The question here is which pressure gives BaHf2PbO6 (P4/mmm) a lattice parameter c of 8.277 Å, within 0.006 Å, and we settled it with MACE-MPA-0+D3(BJ) calculations in MACE. Calculations are available only at 0, 2.5, 5 and 7.5 GPa, so the answer is limited to these settings.

The search began at 0 GPa, where the value is 8.317 Å. Given that pressure usually shortens the lattice parameters, a value that is too high points toward 2.5 GPa, and the run there gave 8.277 Å. That is close enough to the target, 8.277 Å, and the search stops here after two runs.